The search concerns 9 films with (001) faces. The aim is to find one with an electron affinity of 3.794 eV ± 0.100 eV, calculating the candidates one at a time with PBE in CP2K 2026.2.

Earlier calculations give the band gap for every candidate. The values are as follows.

| candidate | crystal structure | film | band gap (eV) |
|---|---|---|---|
| HfTiO4(001) | P2/c | 10.3 Å | 2.15 |
| MgHf2O5(001) | Cmcm | 10.5 Å | 3.72 |
| Al2O3(001) | C2/m | 22.0 Å | 2.77 |
| CaMoO4(001) | – | 8 Å, O at the surface | 3.29 |
| BiSeCl(001) | Pnma | 7.8 Å | 1.78 |
| RbF(001) | rock salt | 5.7 Å | 4.76 |
| BaZrS3(001) | Pnma | 14.1 Å | 1.03 |
| Ca3Mo3S4O8(001) | – | 8 Å, S at the surface | 1.49 |
| CO2(001) | P4_12_12 | 8.5 Å | 5.59 |

Among films with (001) faces, a larger band gap has mostly gone with a smaller electron affinity in earlier results. The choice of candidates follows this.

The search starts with BaZrS3(001), which gives 4.794 eV.

To bring the value down, a candidate with a larger band gap is taken: BiSeCl(001), at 1.78 eV. The result is 4.350 eV.

Joining the last two results by a straight line gives a band gap of about 2.72 eV for the target. Al2O3(001), whose band gap is 2.77 eV, is the nearest remaining choice and gives 3.787 eV.

This crystal fulfils the condition. The search ends after three runs.